This record asks which of 14 crystals of the Cu3Au type has a transverse speed of sound of 1.174 km/s, to within 0.080 km/s. The transverse speed of sound is calculated for one candidate at a time with MACE-MPA-0 in MACE.

For each candidate, the mean nearest-neighbour distance is already known from earlier calculations and is given here.

```
candidate  mean nearest-neighbour distance (Å)
Ni3Ge                                     2.53
Co3Pd                                     2.58
AlPt3                                     2.77
LuTl3                                     3.34
TiNi3                                     2.55
VPt3                                      2.77
NiIr3                                     2.69
Ni3Si                                     2.48
YZr3                                      3.28
Ni3Sn                                     2.63
Cu3Pd                                     2.63
NbRu3                                     2.77
TaHg3                                     3.06
ScZr3                                     3.20
```

Among crystals of the Cu3Au type, a larger mean nearest-neighbour distance has mostly gone with a lower transverse speed of sound in earlier results. The search used this as a guide.

TaHg3 is calculated first and gives 1.546 km/s.

With the result too high, the next choice is YZr3, which has a larger mean nearest-neighbour distance (3.28 Å). The calculation gives 2.314 km/s.

The rule of thumb fails for YZr3: its result is further from the target than before. Mean nearest-neighbour distance therefore cannot be the only factor, and the search continues. As the result exceeds the target, the next candidate has a larger mean nearest-neighbour distance. LuTl3 (3.34 Å) yields 1.165 km/s.

The result lies within the tolerance, which makes this the crystal being looked for.